The task: find the thickness of a film with (110) faces at which GaAs (zinc blende) has a mean nearest-neighbour distance of 2.4327 Å, to within 0.0010 Å. Each run is a PET-MAD-S 1.6+D3(BJ) calculation in UPET 0.3.1. Only the settings 4, 10, 16 and 22 Å are available for runs.

The search begins at 22 Å, which gives 2.4349 Å. The first result, taken at an end of the range, was too high. That leaves settings on one side only, so we go on with 16 Å, which yields 2.4325 Å. This is within the tolerance, so the search stops here.